## Finding which of the crystals with the spinel structure reach a wanted shear modulus

A shear modulus of 151.0 GPa, within 5.0 GPa, is the target. The 8 candidates are crystals with the spinel structure, and each is calculated individually with PBEsol in SIESTA. For each candidate, the mean nearest-neighbour distance is available from earlier calculations. The table that follows gives these values.

| candidate | mean nearest-neighbour distance (Å) |
|---|---|
| Ge2SiN4 | 1.866 |
| Ag2WO4 | 1.981 |
| Y2ZnS4 | 2.469 |
| Lu2ZnS4 | 2.462 |
| Hf2SiN4 | 1.931 |
| Sc2CdO4 | 2.123 |
| ZnIn2O4 | 2.076 |
| In2CdO4 | 2.203 |

The choice of candidates rests on earlier results for crystals with the spinel structure. In these, the shear modulus is mostly lower where the mean nearest-neighbour distance is larger.

1. The first candidate is Ag2WO4. Its shear modulus comes out as 13.5 GPa.
2. Since the result is too low, Ge2SiN4 is chosen next for its smaller mean nearest-neighbour distance of 1.866 Å. It yields 193.4 GPa.
3. Line through the last two results: mean nearest-neighbour distance ≈ 1.893 Å. Nearest candidate left is Hf2SiN4 at 1.931 Å. It gives 147.7 GPa.

The result meets the target of 151.0 GPa within the tolerance. This crystal is the one sought, and the search ends after three runs.